### Choosing from crystals of space group Pnma by density

I looked for a crystal among 14 crystals of space group Pnma with a density of 4.147 g/cm³ within 0.300 g/cm³, calculating one candidate at a time with r2SCAN in VASP 6.6.1.

The candidates and their known mean atomic masses are as follows.

| candidate | mean atomic mass (u) |
|---|---|
| NaMgF3 | 21 |
| AlIr | 110 |
| TlPbI3 | 158 |
| TlPbCl3 | 104 |
| Ba2CdSe3 | 104 |
| BaCeO3 | 65 |
| GaAu | 133 |
| FeP | 43 |
| TlPbBr3 | 130 |
| Ca3Au | 79 |
| HfPtSi | 134 |
| SrGaBO4 | 33 |
| NaZnF3 | 29 |
| FeB2 | 26 |

Among crystals of space group Pnma, a higher mean atomic mass has mostly gone with a higher density in earlier results. That guided the choice here.

TlPbBr3 comes first. The calculation gives 6.388 g/cm³. Since the value is too high, the next choice is TlPbCl3, whose mean atomic mass is lower at 104 u. The result is 5.803 g/cm³. The last two results give a linear estimate of about 30 u for the mean atomic mass. Among the remaining candidates, NaZnF3 is nearest at 29 u. It gives 4.183 g/cm³. This crystal is the one being sought, so the search ends after three runs.